Screening crystals that contain selenium for a target density

In this example we search 9 crystals that contain selenium for one with a density of 7.4 g/cm³, within 0.1 g/cm³. Each candidate's density is calculated in turn with rev-vdW-DF2 in CP2K. The table below lists the mean atomic mass of each candidate, which is already known.

| candidate | mean atomic mass (u) |
|---|---|
| Nb4Se3S5 (P3m1) | 64 |
| NbWSe2S2 (Pm) | 83 |
| ZnSe (NiAs type) | 72 |
| ZrPtSe2S2 (P2/m) | 85 |
| WSn3Se8 (P-3m1) | 98 |
| Cd3TeSeS (Imm2) | 96 |
| Bi2Te2Se (R-3m) | 150 |
| MoSeS (R3m) | 69 |
| GaGe2SbSe5 (P3m1) | 81 |

A helpful pattern from earlier results on crystals that contain selenium is that a higher mean atomic mass usually comes with a higher density. We follow it when choosing.

First, Nb4Se3S5: the calculation gives 5.2 g/cm³. Too low. Following the rule of thumb, we move to a higher mean atomic mass and try Bi2Te2Se (150 u), which gives 7.4 g/cm³. This lies within the tolerance, so we have found our crystal after two runs.